Matching a required Young's modulus within crystals of space group Pm that contain arsenic

This entry records a search among 11 crystals of space group Pm that contain arsenic for one with a Young's modulus of 93.5 GPa, within 2.0 GPa. Candidates are calculated one after another with PBEsol, using VASP 6.6.1. Each candidate's volume per atom is already known from earlier work and is given in the table below.

| candidate | volume per atom (Å³) |
|---|---|
| AlGa3SbAs2P | 23.41 |
| Al3BAs2P2 | 19.08 |
| Al8SbAs7 | 23.64 |
| Ag6AsPSe8 | 23.74 |
| In3SbAsP | 29.25 |
| GaInAsP | 23.90 |
| AlGaIn2As2P2 | 23.98 |
| Ga4SbAs2P | 23.43 |
| Li6AsPO8 | 10.07 |
| Al6As5P | 22.49 |
| Al8As5P3 | 21.96 |

For crystals of space group Pm that contain arsenic, previous results suggest that the Young's modulus is mostly lower when the volume per atom is larger, and the candidates are chosen with this in mind.

1. The first calculation, for Ga4SbAs2P, gives a Young's modulus of 99.0 GPa.
2. As the result is too high, the search moves to a larger volume per atom, choosing GaInAsP (23.90 Å³). This gives 92.3 GPa.

That matches the target of 93.5 GPa, and the search stops after two runs.